We seek the pressure at which BN (P6_3/mmc) has a band gap of 3.25 eV, to within 0.02 eV, and determine it with PBE calculations in SIESTA. Before these calculations were made, the structures were relaxed with rev-vdW-DF2, a different method. For this question the available settings are 0, 0.5, 1 and 2 GPa, and the answer must be drawn from among them.

A first calculation at 0 GPa yields 3.45 eV. The first run used a setting at one end of the available range, and its value came out too high. Only the settings on one side of it therefore remain, and the next is 0.5 GPa, which gives 3.38 eV. The last two runs, joined by a straight line, point to roughly 1.43 GPa. At 1 GPa, the nearest available setting, the result is 3.32 eV. A straight line through the last two points meets the target at about 1.58 GPa. The nearest available setting, 2 GPa, yields 3.21 eV. Here the search finds no suitable setting. The target of 3.25 eV falls between the results for 1 GPa and 2 GPa, yet both miss it by more than the tolerance. The best available choice is 2 GPa, with 3.21 eV. Linear interpolation between the two results suggests the target would be met at about 1.64 GPa.